In this example we ask at which biaxial strain in the (001) plane the mean nearest-neighbour distance of Zr2HfTiSi4 (Pm) reaches 2.600 Å, within 0.002 Å. We answer the question with calculations using PET-OMat-S in UPET 0.3.1. The calculations can be carried out only at the following settings: 0, +1, +2 and +3 %.

We begin at 0 % and obtain 2.571 Å. The current value is too low. From physics we expect the following: stretching a crystal usually moves its atoms apart. Following this, we continue with +1 % and obtain 2.587 Å. The last two runs define a straight line, which crosses the target at approximately +1.8 %. At the nearest available setting, +2 %, we obtain 2.599 Å. With this result the target is met within the tolerance. In total the search required three runs.